The question was which of 16 crystals of space group C2 that contain oxygen has a band gap of 6.192 eV, to within 0.200 eV. I calculated the band gap for one candidate at a time with mBJ in VASP. The structures had already been relaxed with PBEsol before any of these calculations. For guidance, the table below gives the known mean atomic mass of each candidate.

```
candidate,mean atomic mass (u)
ZrSnO4,45.7
Ti2GeO6,29.4
ScInSi2O7,29.8
SiGe2SnO8,35.0
NaLiTaNbO6,40.0
Mg2Zn3HgO6,45.1
ScGaSi2O7,25.7
Na2TaNbO6,41.6
Y2TaNbO8,48.3
Pb2CO6,58.0
Si3GeO8,23.7
Li2TaNbO6,38.4
SiGe3O8,31.2
HfSiGe2O8,40.0
Ti2CO6,22.6
ScAlSi2O7,21.8
```

For crystals of space group C2 that contain oxygen, previous results suggest that where the mean atomic mass is higher, the band gap is mostly smaller. I let that guide the search.

First up was Pb2CO6, at 1.011 eV. Too low, so I moved to a crystal with a lower mean atomic mass, namely Si3GeO8 (23.7 u), which gave 7.143 eV. A straight line through the last two results puts the target at a mean atomic mass of about 29.0 u. Of those left, Ti2GeO6 comes nearest with 29.4 u, and it gave 4.750 eV. Going by a straight line through the last two results, the target should lie at a mean atomic mass near 26.0 u. I chose ScGaSi2O7 (25.7 u), the closest of those not yet tried, and got 6.071 eV. This crystal fits the target, so no further candidates needed checking.